Finding the strain along [010] under uniaxial stress that gives TiSi2 (Fddd) a chosen volume per atom

We want the volume per atom of TiSi2 (Fddd) to come to 14.270 Å³, give or take 0.020 Å³, by changing the strain along [010] under uniaxial stress. Each run is a calculation with PBE in VASP. Only the following settings are available for runs: -1.5, -0.75, 0, +0.75 and +1.5 %.

We begin at +1.5 % and obtain 14.364 Å³. Here stretching a crystal usually gives it more volume. With the value so far too high, that places the next run at +0.75 %, and the result there is 14.270 Å³. Since this is within the tolerance, the search is finished after two runs.